## Target mean nearest-neighbour distance of AlGa2In3Se6 (single layer): search over biaxial strain in its plane

Calculations with rVV10 in the unnamed code were used to determine the biaxial strain in its plane at which the mean nearest-neighbour distance of AlGa2In3Se6 (single layer) reaches 2.600 Å, within 0.002 Å. No settings other than 0, +1.2, +2.4 and +4.8 % were considered in the calculations.

The first run, at 0 %, gives 2.588 Å. The next run used +2.4 %, which gave 2.611 Å. This setting was chosen on the side indicated by physics, since stretching a crystal usually moves its atoms apart and the preceding value was too low.

A straight line through the last two runs reaches the target at about +1.3 %. The nearest available setting is +1.2 %, which gives 2.600 Å. The target 2.600 Å is thereby reached within the tolerance, and no further runs were made.